### Searching crystals of space group P4/mmm that contain nitrogen for a target Young's modulus

Which of 13 crystals of space group P4/mmm that contain nitrogen reaches a Young's modulus of 139.1 GPa, within 10.0 GPa? We answer this with PET-OMat-S in UPET 0.3.1, calculating one candidate at a time. Each candidate already has a formation energy from earlier calculations. The table collects these values.

```
candidate   formation energy (eV/atom)
LuAlN2                         -1.2819
Mn6FePtN2                      -0.2829
Li2AgN                         -0.1612
ZrVN2                          -1.3203
Mg2Mn6CN                       -0.1335
Zr2CN                          -1.4167
Mn6Ga2CN                       -0.2622
ZrTi3Nb2N6                     -1.4747
ScGaN2                         -0.9279
Mg6Zn2GaN                       0.0533
Zr2AsN                         -0.9128
HfVCN                          -0.9576
Ti3Nb2MoN6                     -1.2112
```

In earlier results, crystals of space group P4/mmm that contain nitrogen whose formation energy is higher mostly show a Young's modulus that is lower. The choice of candidates relies on this. We start with ZrVN2, whose Young's modulus comes out as 341.6 GPa. To bring the value down, the next candidate is Mn6FePtN2, with a higher formation energy of -0.2829 eV/atom. It gives 140.6 GPa. With 140.6 GPa, Mn6FePtN2 meets the target of 139.1 GPa. The search takes two runs.